Using GPAW with HSE06@PBE, I went through 11 films with (11-20) faces that contain nitrogen one at a time to find one with an electron affinity of 3.81 eV, within 0.09 eV. All structures come from an earlier relaxation with r2SCAN.

From earlier calculations, the band gap of each candidate is already known:

| candidate | crystal structure | film | band gap (eV) |
|---|---|---|---|
| SrZn2N2(11-20) | P-3m1 | 3.6 Å | 1.4 |
| MgSiN2(11-20) | R-3m | 8.5 Å | 3.7 |
| Ca2BrN(11-20) | R-3m | 3.7 Å | 2.0 |
| NaCNO(11-20) | R3m | 3.5 Å | 6.2 |
| GaAlN2(11-20) | P3m1 | 4.7 Å | 2.8 |
| GaBN2(11-20) | P3m1 | 7.2 Å | 3.3 |
| AlBN2(11-20) | R3m | 5.7 Å | 3.9 |
| B2PN(11-20) | R3m | 8.6 Å | 1.2 |
| NaTaN2(11-20) | R-3m | 7.8 Å | 2.1 |
| InAlN2(11-20) | R3m | 6.6 Å | 2.0 |
| AlBPN(11-20) | P3m1 | 7.9 Å | 2.5 |

For films with (11-20) faces that contain nitrogen, previous results show the electron affinity is mostly smaller where the band gap is larger. We use this to pick the next candidate.

I started with B2PN(11-20), which gives an electron affinity of 4.10 eV. That's too high, so next is a crystal with a larger band gap: Ca2BrN(11-20), at 2.0 eV. It gives 1.71 eV. The last two results, joined by a straight line, point to a band gap of about 1.3 eV. Among the candidates left, SrZn2N2(11-20) is nearest, with 1.4 eV, and gives 2.51 eV. Nothing found after three runs. The goal was 3.81 eV, and the results point to a band gap somewhere between 1.2 eV and 1.4 eV. No candidate left to try sits in that range. The nearest value came from B2PN(11-20), with 4.10 eV.